Question: at which strain along [100] under uniaxial stress does the uniaxial stress of Sr2TiRuO6 (P4/mmm) come to 5.65 GPa, within 0.60 GPa? I answer it with SevenNet-l3i5 calculations in SevenNet. My choice is limited to -3, -1.5, +1.5 and +3 %.

I start at -1.5 %. It gives -3.05 GPa. The value so far is too low. Since more stretching needs more tensile stress, I moved to +1.5 %, which gave 2.90 GPa.

Drawing a straight line through the last two results, I expect the target at about +2.9 %. At +3 %, the nearest setting, the result is 5.68 GPa. This result is within the tolerance, so no further runs are needed.